We seek the biaxial strain in the (001) plane at which VCrB7C (Pm) has a density of 4.076 g/cm³ (tolerance 0.007 g/cm³). The density is calculated with MACE-MPA-0, using MACE 0.3.16. Only 0, +0.75, +1.5 and +2.25 % may be used as settings for the runs.

We start at 0 % and obtain 4.213 g/cm³. At present the value is too high. It is known that stretching a crystal usually lowers its density, so the search moves to +1.5 %. This gives 4.122 g/cm³.

A linear estimate from the last two runs puts the target near +2.26 %. We take the closest setting, +2.25 %, and obtain 4.078 g/cm³. The result agrees with the target of 4.076 g/cm³ within the tolerance, so no further runs are needed.

All the runs mentioned so far are given in the table below, in the order of calculation.

```
strain (%),density (g/cm³)
0,4.213
1.5,4.122
2.25,4.078
```